## Which biaxial strain in the (0001) plane gives Cr3C2N (P-62m) the strain normal to the plane we want?

For Cr3C2N (P-62m), which biaxial strain in the (0001) plane gives a strain normal to the plane of -0.66 %, within 0.08 %? I find out by running PET-MAD-S 1.6 calculations in UPET 0.3.1. I can only run the calculations at -1.6, -0.8, +0.8 and +1.6 %, so the answer must be picked from these settings.

My first run, at -0.8 %, gives 0.45 %. The value so far is too high. Since a crystal that is stretched in a plane usually gets thinner across it, I know which side to search on, and I try +1.6 % next. It gives -0.63 %. This is within the tolerance of the target, so I stop here after two runs.